## Selecting from crystals that contain zinc by band gap

Which of 14 crystals that contain zinc has a band gap of 3.9 eV, within 0.2 eV? The band gap is calculated for one candidate at a time with SCAN in GPAW 26.7.0. Prior to these calculations, all structures were relaxed using PBE. The table below gives the known mean atomic mass for every candidate.

| candidate | mean atomic mass (u) |
|---|---|
| ZnSiN2 (R-3m) | 30.37 |
| MgZn3O4 (Pm) | 35.56 |
| ZnSiO3 (R-3) | 28.29 |
| Mg3ZnO4 (P2_1/m) | 25.29 |
| ZnS (wurtzite) | 48.72 |
| ZnAl4CdO8 (F-43m) | 29.55 |
| ZnCdTeSe (P3m1) | 96.09 |
| LiZnFe2As2 (P4mm) | 55.64 |
| BaCaMg2Zn2 (Amm2) | 59.46 |
| ZnCd3Te2Se2 (P3m1) | 101.97 |
| Zn2BeHgS4 (P3m1) | 58.58 |
| ZnGeN2 (R-3m) | 41.51 |
| Mg2Zn2TeSeS2 (Pm) | 56.26 |
| Ba2ZnSeO6 (Fm-3m) | 51.50 |

The selection is guided by a trend seen in earlier results for crystals that contain zinc: those with a higher mean atomic mass tend to have a smaller band gap.

Calculation begins with ZnCd3Te2Se2, which gives 0.3 eV. The value lies below the target. Moving to a lower mean atomic mass, the next choice is ZnGeN2 (mean atomic mass: 41.51 u), with the result 1.0 eV. The last value being too low, Mg3ZnO4 follows, with a lower mean atomic mass of 25.29 u. It returns 3.9 eV. This candidate satisfies the target within the tolerance, which completes the search after three runs.